Calculations with GLLB-SC, run in GPAW 26.7.0, are made one candidate at a time to find which of 10 crystals of space group P6_3mc reaches a minimum direct gap of 0.9 eV, within 0.1 eV. The crystal structures had been relaxed with PBE before these calculations.

For every candidate, the mean atomic mass is known in advance and given below.

```
candidate  mean atomic mass (u)
MgHgSe2                   95.71
ZnSe                      72.18
ZnS                       48.72
CdZnS2                    60.48
MgCdSe2                   73.66
CdS                       72.23
ZnTe                      96.49
Cd3Te2Se                 111.90
MgZnSe2                   61.91
CdHClO                    41.22
```

Earlier results for crystals of space group P6_3mc show that those with a higher mean atomic mass mostly have a smaller minimum direct gap. This guides the choice of candidates.

The search begins with CdHClO. Its minimum direct gap is 4.8 eV.

Too high. A higher mean atomic mass should help, so Cd3Te2Se (111.90 u) comes next and yields 0.8 eV.

This crystal is the one that was looked for, and the search ends here.